### Crystals of space group Pm that contain sulfur screened for formation energy

To identify a crystal with a formation energy of -0.8435 eV/atom (tolerance 0.0400 eV/atom) among 12 crystals of space group Pm that contain sulfur, candidates were calculated sequentially with SevenNet-l3i5+D3(BJ) in SevenNet.

Values of mean nearest-neighbour distance for each candidate, from earlier calculations, are listed below.

```
candidate,mean nearest-neighbour distance (Å)
ZrHfSe3S,2.611
WMo3Te2Se4S2,2.505
ZnHg5S6,2.480
InBi2SbTe4S2,2.870
In8Te3Se3S2,2.677
NaLiH2S2,1.759
Ga8Te3Se3S2,2.459
Sb4Te4SeS,2.832
Ga4Se3S,2.421
ZrHfSeS5,2.377
TiPtSe2S2,2.430
GaIn3Se3S,2.534
```

Among crystals of space group Pm that contain sulfur, a larger mean nearest-neighbour distance has mostly been found together with a higher formation energy in earlier results. This trend is used to select candidates. ZrHfSeS5 is calculated first and gives -1.3120 eV/atom. The result falls short of the target. The next candidate has a larger mean nearest-neighbour distance: Sb4Te4SeS (2.832 Å), which gives -0.1774 eV/atom. A linear estimate from the last two results gives a mean nearest-neighbour distance of roughly 2.565 Å. The closest remaining candidate is GaIn3Se3S (2.534 Å), with a result of -0.5224 eV/atom. The result exceeds the target. The next candidate has a smaller mean nearest-neighbour distance: TiPtSe2S2 (2.430 Å), which gives -0.8292 eV/atom. This is the required crystal. The search is complete after four runs.